Among 12 crystals of space group Cm, we seek one whose transverse speed of sound is 1.63 km/s, to within 0.08 km/s. Each candidate is calculated in turn with PET-OMat-S, using UPET 0.3.1.

Earlier calculations provide the mean nearest-neighbour distance for every candidate. These values are collected below.

```json
[
  {"candidate": "Ag2HgSnSe2S2", "mean nearest-neighbour distance (Å)": 2.54},
  {"candidate": "Al2Ga3Sb2As2P", "mean nearest-neighbour distance (Å)": 2.49},
  {"candidate": "Zn2Cd9HgS12", "mean nearest-neighbour distance (Å)": 2.49},
  {"candidate": "Si9Ge2Sn", "mean nearest-neighbour distance (Å)": 2.39},
  {"candidate": "Si2Ge7Sn3", "mean nearest-neighbour distance (Å)": 2.52},
  {"candidate": "MnZn2Cd3O6", "mean nearest-neighbour distance (Å)": 2.07},
  {"candidate": "Ga6AsN5", "mean nearest-neighbour distance (Å)": 2.01},
  {"candidate": "AlGa2In3N6", "mean nearest-neighbour distance (Å)": 2.00},
  {"candidate": "Al2GaIn3N6", "mean nearest-neighbour distance (Å)": 1.98},
  {"candidate": "Pd3Sn2Sb2", "mean nearest-neighbour distance (Å)": 2.74},
  {"candidate": "Al3Ga2InP6", "mean nearest-neighbour distance (Å)": 2.39},
  {"candidate": "Co3Rh2Ir", "mean nearest-neighbour distance (Å)": 2.55}
]
```

For crystals of space group Cm, earlier results indicate that the transverse speed of sound is mostly lower where the mean nearest-neighbour distance is larger. The choice of candidate is guided accordingly.

1. For Al2Ga3Sb2As2P, the first candidate, the transverse speed of sound is found to be 2.80 km/s.
2. The result exceeds the target. We therefore turn to Pd3Sn2Sb2, whose mean nearest-neighbour distance is larger at 2.74 Å, and obtain 1.66 km/s.

The value is within the tolerance of the target, and this crystal is the one sought.